The question is which of 11 nitrogen-doped crystals comes within 0.1 eV of a maximum gap near the Fermi level of 0.6 eV. Calculations with PBEsol in the unnamed plane-wave code check one candidate at a time.

From earlier calculations, the candidates have the following changes in volume per atom:

| candidate | crystal structure | defect | change in volume (%) |
|---|---|---|---|
| SiGeO4 | C2 | N-doped, cell of 36 atoms | 0.412 |
| Ba3SrTa2O9 | P6_3/m | N-doped, cell of 30 atoms | 0.329 |
| NaInRe2O8 | I-4 | N-doped, cell of 24 atoms | -13.286 |
| ScIn2Cu3O6 | C2/m | N-doped, cell of 36 atoms | 0.143 |
| CaSeO4 | I4_1/a | N-doped, cell of 24 atoms | 0.877 |
| Al2Ga2As3P | P-4m2 | N-doped, cell of 32 atoms | -4.101 |
| Li7BiO6 | R3 | N-doped, cell of 28 atoms | 1.476 |
| La5YO9 | Cm | N-doped, cell of 30 atoms | 0.370 |
| VAg3O4 | C2/c | N-doped, cell of 32 atoms | -0.797 |
| Li3AsO4 | Pmn2_1 | N-doped, cell of 32 atoms | 0.880 |
| CdHClO | P6_3mc | N-doped, cell of 32 atoms | 0.296 |

In nitrogen-doped crystals, a larger change in volume per atom usually comes with a larger maximum gap near the Fermi level, according to earlier results. The search relies on this.

For N-doped Li3AsO4, the first candidate, the calculation gives 2.8 eV. Since the value is too high, we choose N-doped NaInRe2O8, whose change in volume per atom is smaller at -13.286 %. Its result is 0.6 eV. That is within the tolerance, so this crystal is the one sought. The search stops here.